This search sought the thickness of a film with (110) faces giving GaAs (zinc blende) an ionisation energy of 4.999 eV, within 0.006 eV. All runs used PBE with VASP 6.6.1. Runs were possible only at 6.1, 10.2, 14.2 and 18.3 Å.

The search started at 18.3 Å, which gave 4.877 eV. The search opened at an extreme setting. The value there was under the target, so the next run moved inward to 10.2 Å, which yielded 4.913 eV. The direction was right, the step too small. The next run, at 6.1 Å, gave 5.002 eV. The search stopped at 6.1 Å, where the result of 5.002 eV met the target.

The table below records every run from this study in the order it was carried out.

| thickness (Å) | ionisation energy (eV) |
|---|---|
| 18.3 | 4.877 |
| 10.2 | 4.913 |
| 6.1 | 5.002 |